### Searching crystals that contain titanium for a chosen formation energy

Which of 11 crystals that contain titanium has a formation energy of -0.84 eV/atom, within 0.07 eV/atom? We calculate the formation energy with PBEsol in VASP 6.6.1, one candidate at a time.

The table lists the mean atomic mass of each candidate, which we already know.

| candidate | structure | mean atomic mass (u) |
|---|---|---|
| TiCuAgW | P4mm | 101 |
| TiMn2O4 | spinel | 32 |
| HfTiNbRuN4 | P2/m | 60 |
| Ti2WMoSi4 | Pmm2 | 61 |
| Ti6AlInC2 | Pmma | 45 |
| Ti5MoN6 | C2/m | 35 |
| CaTiO3 | R3m | 27 |
| Ti2Pb3S7 | I4/mmm | 78 |
| Hf2TiCN2 | P-3m1 | 74 |
| TiTaVSi6 | P2 | 50 |
| Ti2Al5Co2Rh5 | P4mm | 62 |

Earlier results for crystals that contain titanium show that those with a higher mean atomic mass mostly have a higher formation energy. We use this to guide the choice. Our first choice, HfTiNbRuN4, yields -1.12 eV/atom. That is too low, so we turn to a crystal with a higher mean atomic mass: Ti2Al5Co2Rh5, with 62 u. It gives -0.87 eV/atom. So this is the crystal we want. The search takes two runs in total.